We want to know at which strain along [100] under uniaxial stress the volume per atom of SnPb5Se3S3 (Cm) reaches 27.41 Å³, within 0.02 Å³. We answer this with PET-MAD-S 1.6 calculations in UPET. Runs are available at -4.5, -3, -1.5 and 0 % and at no other settings.

The first run, at −1.5 %, gives 27.69 Å³. The value obtained so far is too high. Since stretching a crystal usually gives it more volume, the next run uses −4.5 %, which gives 27.41 Å³. With this result inside the tolerance, we stop after two runs.